We look among 11 films that contain tin for one with an ionisation energy of 7.900 eV, within 0.100 eV. The candidates are calculated one after the other with PW91, using VASP. Before these calculations, the structures were relaxed with PBEsol. Each candidate's band gap, known from earlier work of this kind, is given in the table that follows.

| candidate | crystal structure | film | band gap (eV) |
|---|---|---|---|
| Ca2SnO4(010) | Pbam | 14.5 Å | 2.79 |
| Sn2TeS(11-20) | R-3m | 4.3 Å | 1.14 |
| SnSiO4(010) | – | 9 Å, O at the surface | 2.04 |
| SnPb4TeSe4(11-20) | R3m | 4.3 Å | 1.28 |
| SiSnSeO3(010) | – | 9 Å, Se at the surface | 0.71 |
| SnPbTeS(11-20) | R3m | 6.5 Å | 0.37 |
| SnO2(100) | rutile | 7.2 Å | 1.70 |
| GeSnO4(010) | P2_1/c | 9.3 Å | 1.79 |
| SiGe4Sn(11-20) | P3m1 | 8.2 Å, H-capped | 0.97 |
| Ge2SnTe2Se(010) | Cm | 4.2 Å | 0.50 |
| SiGeSn2(11-20) | R3m | 4.2 Å, H-capped | 1.69 |

The choice is guided by earlier results for films that contain tin, in which those with a larger band gap mostly have a higher ionisation energy as well.

The search begins with SnPbTeS(11-20), for which the calculation gives 4.387 eV. The result is below the target. We therefore move to a larger band gap and take SnSiO4(010) (2.04 eV), which gives 7.872 eV. The result fits the target, so this is the crystal in question. In all, two runs were made.